The goal is a density of 3.171 g/cm³ for Li16Sb2N8O (R-3), within 0.020 g/cm³. We change the pressure and calculate the density with PBE, using VASP. You can run the calculation at 0, 3, 6 and 9 GPa, but at no other setting.

At 0 GPa, the first run gives 3.002 g/cm³. With 6 GPa we get 3.210 g/cm³. We chose this setting because the last value was too low and pressure raises the density. The target lies between the results at 0 GPa and 6 GPa. So we try 3 GPa, which lies between them. The result is 3.112 g/cm³. The search ends without a match. The results for 3 GPa and 6 GPa enclose 3.171 g/cm³, but both miss the tolerance. We report 6 GPa, which gives 3.210 g/cm³. A straight line between the two points gives roughly 4.8 GPa.